Picking a crystal from films with (001) faces by its ionisation energy

Which of 12 films with (001) faces has an ionisation energy of 6.130 eV, within 0.100 eV? We calculate the ionisation energy one candidate at a time with PBEsol in VASP 6.6.1. Structural relaxation was done beforehand, with PBE. From earlier calculations, the band gap of each candidate is already known:

| candidate | crystal structure | film | band gap (eV) |
|---|---|---|---|
| MgF2(001) | Pa-3 | 10.0 Å | 5.33 |
| ScTaO4(001) | P2/c | 10.3 Å | 3.27 |
| BiF3(001) | Pnma | 7.6 Å | 4.36 |
| TiO2(001) | C2/m | 6.3 Å | 2.46 |
| ScAl2InO6(001) | P2_1/c | 10.3 Å | 1.70 |
| YNbO4(001) | P2/c | 10.6 Å | 3.49 |
| Si(001) | Cmcm | 6.4 Å, H-capped | 0.65 |
| GeO2(001) | P4_2/mnm | 4.4 Å | 0.46 |
| Ge(001) | P4_32_12 | 9.0 Å, H-capped | 1.28 |
| Si3Ge(001) | P2/m | 13.5 Å, H-capped | 0.60 |
| AlGaS3(001) | C2/m | 20.6 Å | 1.31 |
| AgCl(001) | rock salt | 11.2 Å | 0.98 |

For films with (001) faces, earlier results show that the ionisation energy is mostly higher where the band gap is larger. We let this guide the search. The calculation for ScAl2InO6(001), our first candidate, gives an ionisation energy of 6.966 eV. The value is above the target. A smaller band gap is therefore sought, and Si3Ge(001) (0.60 eV) is calculated next, giving 4.396 eV. Drawing a straight line through the two latest results gives a band gap of about 1.34 eV. We take AlGaS3(001), at 1.31 eV the closest of those left, and get 6.518 eV. The linear estimate from the last two results points to a band gap near 1.18 eV. The nearest remaining crystal is Ge(001) (1.28 eV), which gives 5.100 eV. The search ends here without a match. Going by the results so far and the rule that guided the search, the crystal we want should have a band gap between 1.28 eV and 1.31 eV, but none of the untried candidates falls in that range. The closest result came from AlGaS3(001), at 6.518 eV.